Searching crystals of three elements for a wanted longitudinal speed of sound

Among 13 crystals of three elements, we are looking for one whose longitudinal speed of sound is 8.25 km/s, to within 0.20 km/s. Each candidate is calculated in turn with r2SCAN+rVV10 in the unnamed plane-wave code.

From earlier calculations, we already know the mean nearest-neighbour distance of each candidate. The table below lists these values.

```
candidate	structure	mean nearest-neighbour distance (Å)
TaAlFe2	Heusler	2.534
ZrGe3O8	Cmmm	1.907
MgSiAs2	I-42d	2.418
SiPbO3	Cmcm	1.943
Cd2TeSe	P3m1	2.689
MgPbO3	R3c	2.063
InAgSe2	I-42d	2.608
YGa2N3	P-3m1	2.199
Ti4CN3	Pm-3m	2.123
BaHgO2	R-3m	2.140
Ca4Sb2O	I4/mmm	2.671
Zn2TeSe	P3m1	2.494
YNiSb	half-Heusler	2.731
```

When choosing among crystals of three elements, it helps that a larger mean nearest-neighbour distance has mostly gone with a lower longitudinal speed of sound in earlier results for such crystals. We let this guide the search.

The first candidate is Ca4Sb2O, and its longitudinal speed of sound comes out at 5.19 km/s.

The result is below the target. We therefore move to a smaller mean nearest-neighbour distance and try YGa2N3 (2.199 Å), which gives 6.93 km/s.

That is too low, so next we take a crystal with a smaller mean nearest-neighbour distance: MgPbO3, whose mean nearest-neighbour distance is 2.063 Å. It gives 5.52 km/s.

With MgPbO3 we ended up further from the target, contrary to the rule of thumb. Clearly mean nearest-neighbour distance does not decide everything, and we continue. We are too low, which points to a crystal with a smaller mean nearest-neighbour distance. With 1.907 Å, ZrGe3O8 fits, and it gives 8.29 km/s.

With that, this crystal meets the target of 8.25 km/s, and no further candidates need checking.